# Finding the number of layers at which WTe2 (P6_3/mmc) has the desired band gap

At what number of layers does the band gap of WTe2 (P6_3/mmc) reach 0.92 eV, within 0.01 eV? This is determined by calculations with PBE+rVV10L in VASP. The crystal structures had been relaxed beforehand with a different method, rev-vdW-DF2. Calculations are possible at 1, 2, 3 and 4 layers and at no other settings.

The initial run at 2 layers gives a value of 1.01 eV. This is too high. One run does not show which direction to take, so a second run is made at 4 layers. It gives 0.87 eV. The target is bracketed by 2 layers and 4 layers. A run at 3 layers, which lies between them, gives 0.92 eV. The target is 0.92 eV, and this result falls within the tolerance. The search ends after three runs.

The runs described above are tabulated here in chronological order.

\begin{tabular}{lr}
\hline
layers & band gap (eV) \\
\hline
2 & 1.01 \\
4 & 0.87 \\
3 & 0.92 \\
\hline
\end{tabular}